**Density of crystals with the antifluorite structure that contain platinum: search for a target value**

Target: a density of 7.88 g/cm³, within 0.30 g/cm³. Candidates: 9 crystals with the antifluorite structure that contain platinum. Method: PET-OMat-S in UPET 0.3.1, one candidate per run.

The table below gives the mean atomic mass for each candidate.

| candidate | mean atomic mass (u) |
|---|---|
| Al2Pt | 83.0 |
| In2Pt | 141.6 |
| Mg2Pt | 81.2 |
| Pt2P | 140.4 |
| Hg2Pt | 198.8 |
| Cd2Pt | 140.0 |
| Ga2Pt | 111.5 |
| Pt2Si | 139.4 |
| Zn2Pt | 108.6 |

For crystals with the antifluorite structure that contain platinum, earlier results indicate that a higher mean atomic mass mostly goes with a higher density. The next candidate is chosen on this basis.

The search starts with Hg2Pt, which gives 14.25 g/cm³.

The result exceeds the target. The next candidate has a lower mean atomic mass: Zn2Pt (108.6 u), which gives 10.12 g/cm³.

Since the value is above the target, Mg2Pt is chosen next for its lower mean atomic mass of 81.2 u. It yields 6.53 g/cm³.

From a straight line through the two most recent results, the target lies at a mean atomic mass of about 91.5 u. The next run is therefore Al2Pt (mean atomic mass 83.0 u), giving 7.82 g/cm³.

This crystal is the one sought, and the search ends.